Finding the pressure that gives CaSO4 (F-43m) a chosen lattice parameter a

We want to find the pressure at which CaSO4 (F-43m) has a lattice parameter a of 8.407 Å, give or take 0.008 Å. To get there we run PBEsol calculations in Quantum ESPRESSO. The settings we can run are 0, 1, 2 and 3 GPa, and those are the only ones available to us.

First we try 0 GPa. The result is 8.465 Å. The value so far is too high. We know that pressure usually shortens the lattice parameters, so the next setting should be on the side this points to. That is 1 GPa, and it gives 8.409 Å. That falls within the tolerance, so we are done.